# Finding the biaxial strain in the (010) plane at which AlIn4As4P (Cm) reaches a set mean nearest-neighbour distance

At which biaxial strain in the (010) plane does the mean nearest-neighbour distance of AlIn4As4P (Cm) reach 2.529 Å, within 0.002 Å? I answer this with PBEsol calculations in VASP. Runs are possible at -3, -2, -1 and 0 %, and at no settings outside this list.

The run at 0 % comes first and gives 2.541 Å.

So far the result has been too high. Stretching a crystal usually moves its atoms apart, which is why I chose −1 % for the next run. The result was 2.530 Å.

This result is close enough to the target of 2.529 Å, and I end the search after two runs.